## Change in volume per atom as a selection criterion for lead-doped crystals

Among 13 lead-doped crystals we look for a crystal whose change in volume per atom is 0.401 % to within 0.100 %. Each candidate is calculated separately with r2SCAN+D3(BJ), using the unnamed plane-wave code. Values of distance to the site's neighbours, known from earlier calculations, are as follows for each candidate.

| candidate | crystal structure | defect | mean distance to neighbours (Å) |
|---|---|---|---|
| Sb2Te2Se | R-3m | Pb-doped, cell of 35 atoms | 3.11 |
| WS2 | P6_3/mmc | Pb-doped, cell of 24 atoms | 2.60 |
| Bi3SbTe3Se3 | Cm | Pb-doped, cell of 30 atoms | 3.13 |
| Hf2SnSe3S3 | P3m1 | Pb-doped, cell of 36 atoms | 2.67 |
| In3Te4 | R-3m | Pb-doped, cell of 28 atoms | 3.13 |
| GaIn3Se3S | P3m1 | Pb-doped, cell of 32 atoms | 2.83 |
| Bi3Te2S | P-3m1 | Pb-doped, cell of 36 atoms | 3.19 |
| Sb2S3 | Pnma | Pb-doped, cell of 40 atoms | 2.80 |
| GaIn3Te2Se2 | P3m1 | Pb-doped, cell of 32 atoms | 2.95 |
| Sb2TeSe2 | R3m | Pb-doped, cell of 35 atoms | 3.04 |
| Ga2SnI6 | R3 | Pb-doped, cell of 36 atoms | 3.27 |
| GeS2 | P4_2/nmc | Pb-doped, cell of 54 atoms | 2.49 |
| Ga3InTeS3 | P3m1 | Pb-doped, cell of 32 atoms | 2.94 |

For lead-doped crystals, earlier results suggest that a larger distance to the site's neighbours usually comes with a smaller change in volume per atom, so the choice follows that trend.

For Pb-doped Bi3SbTe3Se3, chosen first, the result is -0.816 %. The last value is too low. Choosing a smaller distance to the site's neighbours leads to Pb-doped Ga3InTeS3, with a distance to the site's neighbours of 2.94 Å, which gives 1.988 %. The last two points, taken on a straight line, give about 3.05 Å as the distance to the site's neighbours for the target. The nearest remaining crystal is Pb-doped Sb2TeSe2, at 3.04 Å, and it yields 0.393 %. After three runs, Pb-doped Sb2TeSe2 is found to meet the target with 0.393 %.